At which biaxial strain in the (001) plane does the mean nearest-neighbour distance of HfCoWSi2 (I-4m2) come to 2.442 Å, within 0.001 Å? Runs with PBEsol in VASP were made to find out. The set of settings was fixed in advance at -1.5, 0, +1.5 and +3 %, so runs could be made at these values only.

A first run at +3 % gave 2.455 Å. The result up to this point was too high, and stretching a crystal usually moves its atoms apart. The search therefore went on with 0 %, which gave 2.446 Å.

A linear estimate from the last two runs put the target at about -1.3 %. The run was made at -1.5 %, the nearest available, and gave 2.442 Å. This was within the tolerance, and the search ended after three runs.